### Volume per atom of GaAlP2 (P-4m2) as a function of biaxial strain in the (001) plane

At which biaxial strain in the (001) plane does the volume per atom of GaAlP2 (P-4m2) reach 20.95 Å³, within 0.05 Å³? We answer this with calculations using PBE in VASP 6.6.1. Only the following settings can be used in a run: -1, 0, +1 and +2 %.

The first run, at 0 %, gives 20.86 Å³.

At this point the result is too low. It is known that stretching a crystal usually gives it more volume. Applying this, the next setting is +1 %, and the run gives 21.09 Å³.

Here the search stops without success. The closest result is 20.86 Å³, from 0 %. It is one of two neighbouring settings, 0 % and +1 %, whose results lie on either side of the target of 20.95 Å³. Neither is within the tolerance. A straight line between these two results meets the target at about +0.4 %.